For SiC (R3m), the biaxial strain in the (0001) plane is varied until the in-plane stress comes to -9.32 GPa within 2.00 GPa, with each run calculated by Tersoff in LAMMPS 22 Jul 2025. Runs are possible only at the following settings: -3, -1.5, +1.5 and +3 %.

At +1.5 %, the first result is 8.38 GPa. So far the result is too high. It is known that more stretching needs more tensile stress. Following this, the search moves to -1.5 % and obtains -9.42 GPa. Being within the tolerance, this result concludes the search. An interpolation between the runs gives about -1.48 % for exactly -9.32 GPa.